Share of As replaced by P as a control on the lattice parameter c of Al4GaAs5 (I-4)

This search looks for the share of As replaced by P that brings the lattice parameter c of Al4GaAs5 (I-4) to 5.673 Å within 0.010 Å. All runs use PBEsol in VASP 6.6.1. Runs are possible at 0, 20, 60, 80 and 100 % only, so the answer has to be one of these settings.

The search begins at 20 %, with a result of 5.635 Å. Since the value is below the target and a single run gives no direction, a second run follows at 60 %, giving 5.548 Å.

From a linear estimate through the last two runs, the target lies near 3 %, so the next run is at 0 %, the closest setting available. It gives 5.678 Å. Here the target of 5.673 Å is met within the tolerance, after three runs in total.

Below, the runs are collected in the order in which they were performed.

| share replaced (%) | c (Å) |
|---|---|
| 20 | 5.635 |
| 60 | 5.548 |
| 0 | 5.678 |